**Which biaxial strain in the (001) plane gives IrRuSiGe (P4mm) the wanted volume per atom**

Aim: find the biaxial strain in the (001) plane at which IrRuSiGe (P4mm) has a volume per atom of 13.994 Å³, within 0.007 Å³. Calculations with SevenNet-l3i5 in SevenNet. Runs can be set up at -1, -0.5, 0, +0.5 and +1 %. Intermediate settings are not possible.

The first calculation, at -1 %, yields 13.845 Å³. The value is too low. Stretching a crystal usually gives it more volume, so the search moves to 0 %, which gives 13.925 Å³. A linear estimate gives about +0.86 %. Run at +1 %, nearest possible: 13.994 Å³. That meets the target 13.994 Å³ within tolerance. Search stopped after three runs.